The aim is to find the number of layers at which the band gap of HfSe2 (CdI2 type) reaches 0.861 eV, within 0.007 eV. This is determined by a series of r2SCAN+D3(BJ) calculations in VASP. Calculations are available only at the following settings: 1, 2, 3 and 4 layers.

A first calculation is made at 2 layers and returns 0.914 eV. This is above the target, and a single run does not show in which direction to move. A second run is therefore made at 1 layer, giving 0.991 eV. The previous step proved to be in the wrong direction, and a run at 3 layers, on the opposite side, returns 0.878 eV. The previous step went the right way without going far enough. A run at 4 layers, beyond it, yields 0.860 eV. The result lies within the tolerance, so the search is concluded.

The runs described above are listed below in the order in which they were carried out.

```
layers  band gap (eV)
2               0.914
1               0.991
3               0.878
4               0.860
```